**Finding the strain along [001] under uniaxial stress that gives Ga3SbAsP (Imm2) a target minimum direct gap**

For Ga3SbAsP (Imm2), we search for the strain along [001] under uniaxial stress that gives a minimum direct gap of 0.685 eV within 0.010 eV, using GLLB-SC in GPAW. Before these calculations, we relax all crystal structures with PBEsol. The data set contains runs at -1.2, 0, +1.2 and +2.4 % only.

The first run, at 0 %, gives 0.750 eV. Since the value is too high and one run gives no direction, the next run goes to +1.2 %. It returns 0.682 eV.

The target, 0.685 eV, is reached within the tolerance, and the search stops. By interpolation, the value would be exactly 0.685 eV at about +1.15 %.